This section identifies which of 14 crystals of space group Cm reaches an effective electron mass of 0.35 mₑ to within 0.03 mₑ. Each candidate is calculated in turn with rev-vdW-DF2 in VASP.

The following table lists the band gap of the candidates, taken from earlier calculations.

| candidate | band gap (eV) |
|---|---|
| Al3PSeS2 | 1.384 |
| WMoTe2S2 | 0.904 |
| Ba2CuAgO3 | 1.571 |
| Zn5Ge3O8 | 0.394 |
| GaIn3Se3S | 0.333 |
| GaIn7S8 | 0.588 |
| Na2HfSnO4 | 0.554 |
| Ga3In5S8 | 0.765 |
| AlB4PN4 | 0.532 |
| BaMnAsCl | 0.401 |
| Sc3AlB2N6 | 1.703 |
| GaIn3S4 | 0.669 |
| W3TeSe2S3 | 0.734 |
| Li7AgO4 | 2.108 |

Earlier results for crystals of space group Cm show that those with a larger band gap mostly have a larger effective electron mass. This guides the choice of candidates. For Ga3In5S8, the first candidate, the effective electron mass comes out as 0.15 mₑ. This is below the target, so a crystal with a larger band gap is next: Al3PSeS2, with 1.384 eV. It gives 0.34 mₑ. This matches the target of 0.35 mₑ, so the search ends with this crystal.